**Finding the biaxial strain in the (001) plane at which Ti3Pt3SiGe2 (I-4m2) reaches a target mean nearest-neighbour distance**

Calculations with PBE in VASP 6.6.1 are used to find the biaxial strain in the (001) plane at which the mean nearest-neighbour distance of Ti3Pt3SiGe2 (I-4m2) equals 2.607 Å within 0.002 Å. Only the settings 0, +1.5, +3 and +4.5 % are available for calculation, and no values in between can be run.

The first run, at +3 %, gives 2.594 Å.

It is known that stretching a crystal usually moves its atoms apart. Because the current value is too low, the next run used +4.5 % and obtained 2.608 Å.

That result is within the tolerance, and the search stops after two runs.

Exactly 2.607 Å would fall near +4.39 %, interpolated from the runs.